Screening of crystals of space group P3m1 for a chosen minimum direct gap

Among 12 crystals of space group P3m1, I searched for one whose minimum direct gap is 1.83 eV to within 0.07 eV. Each candidate was calculated separately with PBEsol in VASP. The crystal structures were relaxed beforehand with PBE.

For every candidate, the mean atomic mass was known beforehand. It is listed below.

| candidate | mean atomic mass (u) |
|---|---|
| TiSi5C6 | 21.70 |
| MgZn2Te3 | 89.64 |
| CuAgCl2 | 60.58 |
| MgCdS2 | 50.21 |
| TiSiC2 | 24.99 |
| MgZn2Se3 | 65.33 |
| YAl3B2N6 | 22.96 |
| SiPbC2 | 64.83 |
| YScInN3 | 48.45 |
| MgPbSeS | 85.63 |
| MgZn5Hg2Te8 | 110.82 |
| HgPbS2 | 117.98 |

Earlier results for crystals of space group P3m1 link the two properties: a higher mean atomic mass mostly means a smaller minimum direct gap. I pick the candidate accordingly. My first calculation was for MgZn2Se3. It gave 1.31 eV. To bring the value up, I picked YScInN3, with a lower mean atomic mass (48.45 u), and got 1.98 eV. A straight line through the last two results puts the target at a mean atomic mass of about 52.23 u. Of the remaining candidates, MgCdS2 comes nearest (50.21 u), and it gave 1.80 eV. This crystal is the one I was looking for.